The goal is a density of 4.83 g/cm³, within 0.09 g/cm³, among 12 crystals that contain phosphorus. Each candidate is calculated in turn, using SevenNet-0 in SevenNet 0.13.0.

The table below lists the mean atomic mass of each candidate, which is already known.

```
candidate,structure,mean atomic mass (u)
MoAsP,Cm,67.3
Al3SbAsP,Cm,51.4
In3As2P,Imm2,87.5
InBP2,P3m1,46.9
Na3Ag3P2,Pmmm,56.8
Al2Ga2As3P,R3m,56.1
Al2PN,R-3m,24.7
Ca3GeP,Pm-3m,44.8
BeSnP2,I-42d,47.4
Ba3ZnP2S,P4/mmm,81.6
Al2SbP,P4/mmm,51.7
Al4GaB3P8,Cm,28.6
```

Guiding the search is a trend seen earlier in crystals that contain phosphorus, whose members with a higher mean atomic mass mostly show a higher density.

1. Starting from Ca3GeP, the calculated density is 2.38 g/cm³.
2. With the result too low, we turn to Ba3ZnP2S, which has a higher mean atomic mass (81.6 u). Result: 3.98 g/cm³.
3. Since the result falls short, the next pick has a higher mean atomic mass: In3As2P at 87.5 u, yielding 5.13 g/cm³.

A mean atomic mass between 81.6 u and 87.5 u is what the results so far and the search rule ask for. None of the untried candidates has one, so the search closes without a hit. The nearest value was 5.13 g/cm³, for In3As2P.